# MnO2 (P4_2nm): finding the pressure that gives a wanted density

The aim here is to find the pressure at which MnO2 (P4_2nm) has a density of 5.47 g/cm³, to within 0.01 g/cm³. The runs were done with r2SCAN in the unnamed plane-wave code. Calculations are available only at the following settings: 0, 4, 8 and 12 GPa.

At 0 GPa, the starting point, the result is 5.24 g/cm³. The value so far is too low. Since pressure raises the density, the next setting to try is 4 GPa, which gives 5.32 g/cm³. A straight-line estimate through the last two runs lands at about 11.5 GPa. Since 12 GPa is the nearest available setting, that was run next, giving 5.47 g/cm³. This is within the tolerance of the target, so the search stops here after three runs.